**Looking through films that contain nitrogen for the electron affinity we are after**

We have 12 films that contain nitrogen. We want one with an electron affinity of 2.90 eV, give or take 0.10 eV. Each candidate is calculated separately with PBE+D3 in CP2K 2026.2. The atoms were not relaxed in these runs. That step had been done before, with PBE.

The table below lists the band gap for each candidate. These values come from earlier calculations.

```
candidate,crystal structure,film,band gap (eV)
AlN(110),zinc blende,12.4 Å,2.8
In2PN(11-20),P3m1,5.8 Å,0.6
Al4InN5(10-10),–,"14 Å, In at the surface",0.8
AlGaInN3(11-20),P3m1,9.9 Å,1.0
GaInAsN(11-20),R3m,3.7 Å,1.3
InN(11-20),wurtzite,9.0 Å,0.4
Ge3N4(0001),P6_3/m,4.7 Å,0.3
Si2CN4(100),Aea2,13.8 Å,3.7
Si3N4(0001),P6_3/m,7.3 Å,1.9
Ca2NF(11-20),R-3m,7.1 Å,1.0
Ge2SnN4(010),P2_1/m,6.4 Å,0.6
GaAl3N4(11-20),P3m1,6.3 Å,2.5
```

Earlier results for films that contain nitrogen show a trend. Those with a larger band gap mostly have a smaller electron affinity. We use this to guide the choice. Take GaAl3N4(11-20) first. It gives 3.38 eV. Too high. We move to AlN(110), whose band gap is larger at 2.8 eV. That gives 2.94 eV. That is close enough to the target. This crystal is the one, and it took two runs to find.